**Finding the biaxial strain in the (0001) plane at which NbPI (P-6m2) reaches a target density of states near the Fermi level**

Calculations with PBE+D3(BJ) in GPAW are used to find the biaxial strain in the (0001) plane at which the density of states near the Fermi level of NbPI (P-6m2) equals 1.09 states/eV per atom within 0.01 states/eV per atom. The available settings are 0, +0.5, +1 and +1.5 %. No other setting can be run.

At 0 %, the first calculation gives 0.96 states/eV per atom. Since the first run already used an end setting and fell short, the remaining candidates all lie on one side of it. Of these, +1 % was tried next and gave 1.05 states/eV per atom. The last two runs, joined by a straight line, point to about +1.44 %. At +1.5 %, the nearest available setting, the result is 1.09 states/eV per atom. That result is within the tolerance, and the search stops after three runs.

Each run mentioned above appears in the table below, listed in the order it was made.

| strain (%) | DOS within 0.2 eV of the Fermi level (states/eV per atom) |
|---|---|
| 0 | 0.96 |
| 1 | 1.05 |
| 1.5 | 1.09 |